We look among 12 crystals that contain hafnium for one with an elastic constant C13 of 81 GPa, within 4 GPa. The elastic constant C13 is calculated for one candidate at a time, with PET-OMat-S in UPET. The table lists the mean nearest-neighbour distance of each candidate, taken from earlier calculations.

```
candidate	structure	mean nearest-neighbour distance (Å)
HfTi5Ge4	P4/m	2.621
Zr2HfW3N6	P-6	2.077
HfTaVC3	P-3m1	2.193
Hf3Ga3Mo2	P6_3/mcm	2.710
HfPdBi	I4mm	2.911
Hf2NbCN2	I4mm	2.237
Cs2HfPCl	P-6m2	3.076
HfWSi	P3m1	2.548
MgHfOs2C4	P4mm	1.778
ZrHf4Ta5Si6	P3	2.661
Hf2Ti2N3	R3m	2.174
HfTi4N5	I4/m	2.112
```

This trend holds for crystals that contain hafnium in earlier results: a larger mean nearest-neighbour distance mostly means a lower elastic constant C13. It guides the next choice.

1. First, HfPdBi: the elastic constant C13 is 69 GPa.
2. Since the value is too low, we try ZrHf4Ta5Si6. Its mean nearest-neighbour distance of 2.661 Å is smaller. The result is 78 GPa.

The tolerance is met. The search is complete after two runs.